The task is to find a crystal with a minimum direct gap of 5.94 eV, within 0.20 eV, among 10 crystals of space group Pnma. Each candidate is calculated separately with mBJ in VASP 6.6.1. A separate relaxation with PBE supplied the crystal structures. The following table gives the known mean atomic mass of each candidate.

```
candidate  mean atomic mass (u)
Li3AsO4                      20
PbF2                         82
Li3NO4                       12
YAlO3                        33
Li3PO4                       14
MgCuP                        40
CdF2                         50
CsAlH4                       27
ZnTeO4                       43
MgTiO3                       24
```

Among crystals of space group Pnma, a higher mean atomic mass has in earlier results mostly gone together with a smaller minimum direct gap. The search draws on this tendency.

A first calculation for Li3NO4 gives a minimum direct gap of 8.00 eV. Since the value is too high, the next candidate should have a higher mean atomic mass. For YAlO3 (33 u), the result is 6.85 eV. By a linear estimate from the last two results, the target corresponds to a mean atomic mass near 50 u. The closest remaining candidate is CdF2 (50 u), which yields 6.18 eV. The result exceeds the target. We therefore turn to PbF2, whose mean atomic mass of 82 u is higher. Its value is 5.90 eV. This value is close enough to the target of 5.94 eV. The search among the crystals ends here.